Among 13 crystals that contain tantalum, a crystal with a minimum direct gap of 2.62 eV is sought, with a tolerance of 0.07 eV. Each candidate is calculated in turn, using PBEsol in PySCF. The geometries used here come from an earlier relaxation with PBE.

The table below gives the known mean atomic mass for every candidate.

| candidate | mean atomic mass (u) |
|---|---|
| LiTaO3 (R3c) | 47.2 |
| RbTaO3 (cubic perovskite) | 62.9 |
| TaCu3Se4 (P-43m) | 85.9 |
| RbTaO3 (R3m) | 62.9 |
| RbTaO3 (P4mm) | 62.9 |
| LiTaO3 (R-3) | 47.2 |
| KTaO3 (cubic perovskite) | 53.6 |
| TaCu3Te4 (P-43m) | 110.2 |
| Ta2O5 (Cmmm) | 63.1 |
| TaCu3S4 (P-43m) | 62.5 |
| ScTaPb2O6 (Pmm2) | 73.6 |
| RbTaO3 (Amm2) | 62.9 |
| LuTaO4 (P-4m2) | 70.0 |

Earlier results for crystals that contain tantalum point to a relation between mean atomic mass and minimum direct gap. A higher mean atomic mass mostly comes with a smaller minimum direct gap. The search is guided by this relation.

Beginning with RbTaO3 (P4mm), the calculated minimum direct gap is 2.82 eV. Since the result is too high, LuTaO4 is chosen next for its higher mean atomic mass of 70.0 u. It yields 2.59 eV. This value is within the tolerance. The search thus ends after two runs with this crystal.